Finding the pressure that gives Ca2TaBiO6 (I4/m) a target volume per atom

The question is at which pressure the volume per atom of Ca2TaBiO6 (I4/m) reaches 14.4 Å³, within 0.1 Å³. I answered it with PBE calculations in Quantum ESPRESSO 7.5. I can only run the calculations at 0, 2.5, 5 and 10 GPa, so the answer has to come from one of those settings.

First I tried 10 GPa. That gives 13.5 Å³.

The current value is too low. I went to 2.5 GPa because pressure lowers the volume per atom, and that run returned 14.2 Å³.

Linearly, the last two runs point to about 0.4 GPa. I used 0 GPa, the nearest available setting, which comes out at 14.4 Å³.

With 14.4 Å³ at 0 GPa, the target of 14.4 Å³ is met after three runs.